Using PBEsol in GPAW 26.7.0, we determined the biaxial strain in the (001) plane required for the band gap of CdPbS2O6 (Pm) to equal 2.507 eV within 0.004 eV. Runs are available at -0.75, 0, +0.75 and +1.5 % and at no other settings.

An initial calculation at 0 % returned 2.469 eV. The value is too low, and one point alone does not indicate the direction of the trend. A second run at +0.75 % gave 2.446 eV. The last two results, joined by a straight line, point to about -1.24 %. A calculation at the nearest available setting, -0.75 %, gave 2.506 eV. With this value inside the tolerance, the search was concluded.